Matching a target electron affinity within films that contain zinc

The question is which of 12 films that contain zinc has an electron affinity of 4.527 eV, within 0.050 eV. The electron affinity is calculated with PBE in Quantum ESPRESSO, one candidate at a time. Values of the mean nearest-neighbour distance from earlier calculations are available for all candidates and are shown below.

| candidate | crystal structure | film | mean nearest-neighbour distance (Å) |
|---|---|---|---|
| MgZnF4(100) | P-42_1m | 9.5 Å | 1.99 |
| Ba2ZnMoO6(110) | Fm-3m | 8.7 Å | 2.11 |
| ZnSnN2(11-20) | R3m | 5.1 Å | 1.98 |
| ZnCdO2(010) | Cm | 5.1 Å | 1.98 |
| ZnO(10-10) | wurtzite | 5.7 Å | 1.90 |
| MgZnO2(110) | P4/mmm | 8.6 Å | 2.13 |
| ZnWO4(010) | P2/c | 17.5 Å | 1.88 |
| InGaZnO4(11-20) | R3m | 8.4 Å | 1.97 |
| ScZnInO4(11-20) | R3m | 8.6 Å | 2.01 |
| ZnSiN2(11-20) | R3m | 4.6 Å | 1.75 |
| Zn2Cd3Se3S2(010) | Cm | 8.3 Å | 2.43 |
| MgZn4S5(11-20) | R3m | 7.8 Å | 2.31 |

Within films that contain zinc, previous results suggest that a larger mean nearest-neighbour distance usually comes with a smaller electron affinity, so the mean nearest-neighbour distance serves as a guide.

Starting with Ba2ZnMoO6(110), the calculation gives 3.798 eV. That is too low, so a crystal with a smaller mean nearest-neighbour distance is chosen next: ZnWO4(010), whose mean nearest-neighbour distance is 1.88 Å. It gives 4.242 eV. Since the result lies below the target, the next candidate should have a smaller mean nearest-neighbour distance. The crystal ZnSiN2(11-20), with 1.75 Å, gives 4.511 eV. The value is close enough to the target of 4.527 eV, so the search ends with this crystal.